Among 12 crystals of space group P-4m2, we searched for one with a Young's modulus of 195 GPa, within 6 GPa, calculating one candidate at a time with the unnamed code at the PBEsol level.

For each candidate, the table below gives the volume per atom obtained in earlier calculations.

```json
[
  {"candidate": "Zr2NiPtGe2", "volume per atom (Å³)": 17.86},
  {"candidate": "Sr2CdSe2F2", "volume per atom (Å³)": 21.66},
  {"candidate": "TaPt2Mo5", "volume per atom (Å³)": 15.51},
  {"candidate": "CuInS2", "volume per atom (Å³)": 20.76},
  {"candidate": "Al2Ni3Cu3", "volume per atom (Å³)": 11.37},
  {"candidate": "Ca2CdSe2F2", "volume per atom (Å³)": 19.47},
  {"candidate": "GaIn3Sb2As2", "volume per atom (Å³)": 29.86},
  {"candidate": "GaInP2", "volume per atom (Å³)": 22.66},
  {"candidate": "AlGaIn2Sb4", "volume per atom (Å³)": 31.60},
  {"candidate": "AlRuN2", "volume per atom (Å³)": 10.79},
  {"candidate": "Ba2CdSe2F2", "volume per atom (Å³)": 24.21},
  {"candidate": "Si3Ge", "volume per atom (Å³)": 20.63}
]
```

Since earlier results for crystals of space group P-4m2 show that a larger volume per atom mostly goes with a lower Young's modulus, the candidates are chosen with this in mind. Calculated first, Ba2CdSe2F2 has a Young's modulus of 64 GPa. With the result below the target, we turned to Al2Ni3Cu3, whose volume per atom of 11.37 Å³ is smaller, and found 208 GPa. The value lies above the target, and the next candidate, TaPt2Mo5, has a larger volume per atom of 15.51 Å³. It yields 265 GPa. The result for TaPt2Mo5 runs counter to the rule of thumb and lies further from the target, so the volume per atom does not settle the matter by itself. Being too high, this led us to a candidate with a larger volume per atom, namely Sr2CdSe2F2 (21.66 Å³), for which the calculation gives 72 GPa. A linear estimate from the last two results places the target near a volume per atom of 17.74 Å³. The closest remaining candidate is Zr2NiPtGe2, with 17.86 Å³. It gives 191 GPa. With this result, the search has found the crystal it was looking for, after five runs.